# Finding a target electron affinity among films that contain lithium

The task is to find a crystal with an electron affinity of 3.92 eV, within 0.05 eV. There are 8 films that contain lithium to choose from. We calculate them one by one with PBE+D3(BJ) in GPAW. We did not relax the structures again. They had been relaxed with PBE before. Below is the band gap of each candidate, as found in earlier calculations.

```
candidate	crystal structure	film	band gap (eV)
LiBeP(100)	P4/nmm	5.4 Å	0.795
Li2AgSb(100)	Cmcm	8.1 Å	0.459
LiZnSb(10-10)	P6_3mc	15.5 Å	0.339
Li4IN(11-20)	R-3m	3.9 Å	1.982
LiZnP(110)	half-Heusler	14.2 Å	1.134
Li4CdP2(11-20)	R-3m	4.4 Å	1.349
Li2AgBr3(010)	C2/m	18.0 Å	2.438
LiCuH2(110)	I-42d	7.5 Å	1.611
```

The band gap helps us here. In earlier results for films that contain lithium, crystals with a larger band gap mostly had a smaller electron affinity.

First we calculate Li2AgBr3(010). Its electron affinity is 3.30 eV. Too low. We need a smaller band gap, so we take Li4IN(11-20) (1.982 eV). It gives 1.21 eV. The result for Li4IN(11-20) moved away from the target, against the rule of thumb. So the band gap is not all that counts. We continue the search. As the result falls short of the target, we turned to a crystal with a smaller band gap, namely LiZnSb(10-10) (0.339 eV), which yields 3.90 eV. This is the crystal we want. It took three runs to find it.